Finding the pressure that gives HfPbSO2 (P4/mmm) a chosen lattice parameter a

The aim is to find the pressure at which HfPbSO2 (P4/mmm) has a lattice parameter a of 4.10 Å, within 0.01 Å. The runs use PBE in CP2K 2026.2. The possible settings are 0, 3, 6 and 12 GPa. Values between them were not calculated.

At 6 GPa, the first result is 4.07 Å. The last result was too low. In general, pressure usually shortens the lattice parameters. This led to 3 GPa as the next setting, with a result of 4.10 Å. The result lies within the tolerance. No further runs were needed.